### Using strain along [110] under uniaxial stress to adjust the density of Al2CoIr (P4/mmm)

Calculations with MACE-MPA-0 in MACE 0.3.16 are used to answer one question: at which strain along [110] under uniaxial stress does Al2CoIr (P4/mmm) reach a density of 9.88 g/cm³, within 0.01 g/cm³? The choice is restricted. Runs are possible at -2, -1, 0, +1 and +2 %, and not at values in between.

The search begins at -2 %, and this run gives 10.06 g/cm³. Here the result is too high. Since stretching a crystal usually lowers its density, we can tell where to look rather than guess. The next run uses 0 %, and it yields 9.98 g/cm³. A straight line through the last two runs reaches the target at about +2.5 %. The nearest available setting is +2 %, which gives 9.88 g/cm³. That is close enough to 9.88 g/cm³, and we can stop here.